Calculations with PBEsol, run in the unnamed plane-wave code, were used to find the share of Sn replaced by Ge that brings the lattice parameter a of Sn2Sb (P2) to 3.153 Å, allowing a deviation of 0.008 Å. For this question the available runs cover 0, 12.5, 62.5, 87.5 and 100 % only.

Starting at 62.5 %, the calculation gives 3.064 Å.
That falls short of the target, but one run alone does not reveal the direction to take. A second run at 0 % yields 3.155 Å.
The result lies within the allowed deviation from the target, so the search ends after two runs.